Goal: among 11 crystals of space group P-3m1, find one whose phonon-limited resistivity at 300 K is 39.9 μΩ cm within 1.0 μΩ cm. Calculations use r2SCAN in the unnamed code, one crystal at a time.

For each candidate, the Drude plasma energy is known from earlier calculations:

| candidate | Drude plasma energy (eV) |
|---|---|
| Y3Mg2Al | 3.16 |
| Y3Mg2Sn | 2.47 |
| Nb2Mo | 8.15 |
| HfTa2C3 | 6.19 |
| HfV2C3 | 3.82 |
| VWC2 | 5.02 |
| Ti2VC3 | 4.19 |
| AlGa2Co2 | 4.87 |
| PdPtTe4 | 4.40 |
| HfNb2C3 | 5.30 |
| Al3NiRu2 | 5.22 |

Earlier results for crystals of space group P-3m1 show that a higher Drude plasma energy mostly goes with a lower phonon-limited resistivity at 300 K. This guides the choice.

We calculate Al3NiRu2 first and get 3.6 μΩ cm. Too low. Next is Y3Mg2Sn, whose Drude plasma energy is lower, at 2.47 eV. The result is 45.3 μΩ cm. A straight line through the last two results puts the target at a Drude plasma energy of about 2.83 eV. Of the remaining crystals, Y3Mg2Al comes nearest (3.16 eV). It gives 40.2 μΩ cm. Y3Mg2Al gives 40.2 μΩ cm, close enough to 39.9 μΩ cm. Total: three runs.